Locating the biaxial strain in the (100) plane at which KNaMg2As2 (P4mm) attains a target mean nearest-neighbour distance

At which biaxial strain in the (100) plane does KNaMg2As2 (P4mm) attain a mean nearest-neighbour distance of 2.84 Å (tolerance 0.01 Å)? This is addressed with PET-OMAD-S calculations performed in UPET 0.3.1. Calculations are available only at the following settings: -1.5, 0, +1.5 and +3 %.

Starting at +3 %, the calculation returns 2.91 Å.

It is known that stretching a crystal usually moves its atoms apart. As the value so far is too high, the search moves to 0 %, which gives 2.88 Å.

Since the previous step was too small, the next setting is -1.5 %, with 2.84 Å.

As this is within tolerance of the target value, no further runs are needed.